The question here is at which share of In replaced by Al the density of InO (I4/mmm) reaches 2.88 g/cm³, within 0.20 g/cm³. Calculations with rSCAN in VASP 6.6.1 are used to answer it. Only the settings 0, 25, 50, 75 and 100 % were available for the runs.

Starting at 75 %, the calculation gives 3.87 g/cm³. One run does not reveal in which direction a lower value lies, so a second run is made at 25 %. The result is 5.40 g/cm³.

With the last step in the wrong direction, 100 % on the other side comes next, giving 2.82 g/cm³. Since this result is close enough to the target of 2.88 g/cm³, the search ends. Interpolating between the runs gives about 98.6 % as the setting for exactly 2.88 g/cm³.

Gathered here, in order of execution, are all the runs discussed in the preceding paragraphs.

| share replaced (%) | density (g/cm³) |
|---|---|
| 75 | 3.87 |
| 25 | 5.40 |
| 100 | 2.82 |